The aim is to find the biaxial strain in the (0001) plane at which LaYAl2O6 (R32) has a volume per atom of 10.49 Å³, to within 0.02 Å³. The runs use MACE-MPA-0+D3(BJ) in MACE. The settings available for the runs are -1.5, -0.75, 0, +0.75 and +1.5 %, and no others.

We start at 0 % and get 10.59 Å³. Our value is too high, and stretching a crystal usually gives it more volume. The search therefore moves to −0.75 %, where we get 10.48 Å³. That is within the tolerance, and the search ends after two runs.